Tuning LiI (rock salt) to a chosen maximum zone-centre phonon frequency without LO shift by varying the pressure

For LiI (rock salt), we look for the pressure at which the maximum zone-centre phonon frequency without LO shift comes to 180 cm⁻¹ within 7 cm⁻¹. All runs use PBEsol and are done in Quantum ESPRESSO. Runs can be done at 0, 1.5, 3 and 6 GPa, but not at any setting in between or beyond.

The first run, at 1.5 GPa, gives 192 cm⁻¹. Since the result is too high and the direction is not yet known, we make a second run at 6 GPa. The result is 259 cm⁻¹. A linear estimate from the last two runs points to about 0.7 GPa. We use 0 GPa, the nearest setting we can run, and obtain 159 cm⁻¹. We stop here without a hit. The results for 0 GPa and 1.5 GPa bracket 180 cm⁻¹, and no setting lies between these two. Neither is within the tolerance. The closer one is 1.5 GPa, giving 192 cm⁻¹, and a straight-line estimate puts the target at about 1.0 GPa.